## Mean nearest-neighbour distance of LiFeSeS (P3m1) as a function of share of Se replaced by Te

The task is to determine the share of Se replaced by Te at which the mean nearest-neighbour distance of LiFeSeS (P3m1) reaches 2.2166 Å, within 0.0020 Å. This is addressed by calculations with LDA in the unnamed plane-wave code. Only the following settings can be evaluated: 0, 25, 75 and 100 %.

A first calculation at 100 % yields 2.2226 Å.
The first run used the setting at one end of the available range, and its result was too high. Only settings on one side therefore remain, and the next run uses 25 %. It gives 2.1916 Å.
A linear estimate from the last two runs places the target near 85 %. The run is therefore made at 75 %, the closest available setting, and gives 2.2104 Å.
Although the results for 75 % and 100 % enclose the target of 2.2166 Å, neither lies within the tolerance, and no setting between them is available. The closest result is 2.2226 Å, obtained with 100 %. A linear estimate puts the required setting at about 88 %.